This section determines, by PBEsol calculations in VASP, the biaxial strain in the (0001) plane that brings the in-plane stress of SrZrAg2Sn2 (R3m) to -1.083 GPa with a tolerance of 0.200 GPa. Calculations can be run only at the following settings: -1.6, -0.8, +0.8 and +1.6 %.

Starting at +0.8 % yields 0.989 GPa. It is known that more stretching needs more tensile stress. With the present value too high, the search therefore moves to -1.6 %, which returns -2.143 GPa. The last two points, joined by a straight line, meet the target at around -0.79 %. Taking the nearest available setting, -0.8 %, the result is -1.046 GPa. This falls within tolerance, so the search is complete after three runs.